Calculations with PBE in the unnamed code are used to find the isotropic strain at which KZnF3 (cubic perovskite) attains a minimum direct gap of 5.53 eV, to within 0.04 eV. Calculations are available only at the settings -3, -2.4, -1.8, -1.2, -0.6 and 0 %.

Starting at 0 %, the calculation returns 5.22 eV.

The value from the first run, made at the end of the available range, is too low. The search accordingly moves to the settings that remain on one side, beginning with -1.8 %, which gives 5.67 eV.

Following a straight line through the two latest results leads to about -1.24 %. The nearest setting, -1.2 %, produces 5.52 eV.

The target of 5.53 eV is thereby met within the tolerance, and the search ends after three runs.

The table below collects the runs described above in chronological order.

| strain (%) | minimum direct gap (eV) |
|---|---|
| 0 | 5.22 |
| -1.8 | 5.67 |
| -1.2 | 5.52 |